Matching a required elastic constant C11 within crystals that contain sulfur

This section searches 11 crystals that contain sulfur for an elastic constant C11 of 52.0 GPa, with a tolerance of 6.0 GPa. Each candidate is calculated in turn with PET-OMat-S using UPET. For each candidate, the mean nearest-neighbour distance is known from earlier calculations and is given below.

```
candidate	structure	mean nearest-neighbour distance (Å)
NaIrS2	P-3m1	2.539
PrAlSO2	P4/mmm	2.191
Zn5CdSe2S4	P3m1	2.389
Zn8Te3SeS4	P3m1	2.428
Ti3SeS2	P-6m2	2.501
GeSnTeS	R3m	2.797
Ba2TaAsS6	R-3	2.604
AlCo3SnS2	R-3m	2.281
Zn5SeS4	R3m	2.369
Mg6TeSeS4	P3m1	2.502
GeSnTeS	P4/mmm	2.943
```

Within crystals that contain sulfur, earlier results link a larger mean nearest-neighbour distance to a smaller value of elastic constant C11 in most cases. The candidates are chosen accordingly. The calculation for Zn5SeS4, taken first, yields 113.1 GPa. To bring the value down, the next candidate is Ba2TaAsS6, with a larger mean nearest-neighbour distance of 2.604 Å. Its result is 53.1 GPa. The crystal therefore meets the requirement, and no further candidate is examined.